### Matching a target change in volume per atom within vanadium-doped crystals that contain oxygen

We are looking for a crystal among 10 vanadium-doped crystals that contain oxygen with a change in volume per atom of −0.484 %, give or take 0.070 %. Each candidate is calculated in turn with PET-OMat-S in UPET 0.3.1.

From previous calculations, we already know the distance to the site's neighbours of every candidate. They are listed below.

```
candidate	crystal structure	defect	mean distance to neighbours (Å)
Ta2O5	Cmmm	V-doped, cell of 28 atoms	1.942
Rh2WO6	P4_2/mnm	V-doped, cell of 36 atoms	1.976
TaNbO5	P2_1/m	V-doped, cell of 28 atoms	1.989
WTeO6	R-3	V-doped, +1% biaxial strain in the (0001) plane, cell of 32 atoms	1.909
HgWTeO6	P-42_1m	V-doped, cell of 36 atoms	1.880
IrO2	P4_2/mnm	V-doped, cell of 24 atoms	1.983
Ge2SnO6	C2/c	V-doped, cell of 36 atoms	1.992
NaNbWO6	R3	V-doped, cell of 36 atoms	1.925
Sr2ZnMoO6	I4/m	V-doped, cell of 40 atoms	1.913
Ba2ZrO4	I4/mmm	V-doped, cell of 35 atoms	2.006
```

The choice is guided by a trend seen in earlier results for vanadium-doped crystals that contain oxygen: the ones with a larger distance to the site's neighbours mostly have a smaller change in volume per atom.

Starting with V-doped WTeO6, we get 0.175 %.

Too high, so the next candidate should have a larger distance to the site's neighbours. We take V-doped NaNbWO6 (1.925 Å) and get −0.474 %.

So this crystal matches within the tolerance, and the search stops here.